# Finding the pressure that gives GeSn2N4 (Pm) a chosen volume per atom

The question here is which pressure brings the volume per atom of GeSn2N4 (Pm) to 14.82 Å³, with a tolerance of 0.04 Å³. The runs were done with PBEsol in the unnamed plane-wave code. Only the settings 0, 2, 4 and 6 GPa are available for runs.

We start at 2 GPa and obtain 14.53 Å³. The value so far is too low. Since pressure lowers the volume per atom, the next run uses 0 GPa, which gives 14.85 Å³. This is within the tolerance, so the search ends here.